Finding the share of W replaced by Mo that gives WSiGe (I4mm) a chosen volume per atom

For WSiGe (I4mm) I look for the share of W replaced by Mo at which the volume per atom comes to 14.061 Å³, within 0.004 Å³, using PBEsol calculations in the unnamed plane-wave code. I can only run the calculation at 0, 25, 50, 75 and 100 %, so I will restrict the search to these settings.

I begin at 0 %, which gives 14.128 Å³. My first run used a setting at one end of the range, and the value came out too high. That leaves settings on one side only, so I try 25 % next, which gives 14.107 Å³.

Drawing a straight line through the last two results, I expect the target near 80 %. I take the closest available setting, 75 %, and get 14.063 Å³. This is close enough to the target of 14.061 Å³, and the search ends after three runs.